## Pressure as a control parameter for the volume per atom of BaZrAl4Au4 (P4mm)

This section determines the pressure at which the volume per atom of BaZrAl4Au4 (P4mm) equals 20.3 Å³ to within 0.1 Å³, using MACE-MPA-0 calculations in MACE. Only the settings 0, 2, 4, 6 and 8 GPa are accessible to the calculations.

Starting at 0 GPa, the calculation returns 20.7 Å³. The current value is too high. It is known that pressure lowers the volume per atom. The search therefore moves to 4 GPa, which yields 19.9 Å³.

From a linear estimate based on the last two runs, the target lies at about 2.0 GPa. The next run is therefore made at 2 GPa, the nearest available setting, and gives 20.3 Å³. The result is within the tolerance, so the search is complete after three runs.